Among 14 crystals that contain germanium, we want one whose band gap is 0.456 eV, within 0.100 eV. The band gap is calculated for each candidate in turn, with PBEsol in SIESTA 5.4.2. Before these calculations, the structures were relaxed with a different method, r2SCAN. Each candidate's mean atomic mass is known beforehand and is listed here.

| candidate | structure | mean atomic mass (u) |
|---|---|---|
| Si2Ge3Sn | P3m1 | 65.46 |
| Si7Ge | R3m | 33.65 |
| Al2SiGeO7 | Cm | 24.24 |
| SiGe | P2_1 | 50.36 |
| Mn3CdGe2 | P6/mmm | 70.41 |
| Si6Ge3Sn3N16 | P1 | 34.52 |
| ScNbSiGeO8 | I-4m2 | 30.55 |
| Mg2Ge | antifluorite | 40.41 |
| Li2GePbS4 | I-42m | 52.74 |
| Si2GePbO8 | C2 | 38.67 |
| Si3GeSn2C4 | R3m | 44.23 |
| GeO2 | rutile | 34.88 |
| Sc5Ge3 | P6_3/mcm | 55.33 |
| Ge3SnO8 | Pmmm | 38.72 |

Earlier work on crystals that contain germanium gives a useful rule of thumb: higher mean atomic mass, mostly smaller band gap. That is what steers the next pick.

Starting with Al2SiGeO7, we get a band gap of 3.634 eV.

That is too high, so we move to a crystal with a higher mean atomic mass: Sc5Ge3, at 55.33 u. It gives 0.000 eV.

A linear estimate from the last two points lands at about 51.43 u for mean atomic mass. The closest remaining candidate is SiGe (50.36 u), which gives 0.443 eV.

This crystal fits the requirement, which wraps up the search after three runs.